## Tuning ZnCdSeS (P3m1) to a wanted volume per atom by varying the biaxial strain in the (11-20) plane

We want the biaxial strain in the (11-20) plane at which ZnCdSeS (P3m1) has a volume per atom of 23.866 Å³, give or take 0.070 Å³. The runs below use r2SCAN in VASP 6.6.1. The settings available are -1.5, 0, +1.5 and +3 %. No other values can be run.

At 0 % the result is 24.045 Å³.

At this point the result is too high. The physics helps here: stretching a crystal usually gives it more volume. So -1.5 % is the sensible next step, and it returns 23.711 Å³.

This is a case where the available settings are simply too coarse. The results for the neighbours -1.5 % and 0 % bracket 23.866 Å³, but neither is within tolerance. The nearest is -1.5 %, at 23.711 Å³. A straight-line interpolation between the two suggests about -0.8 %.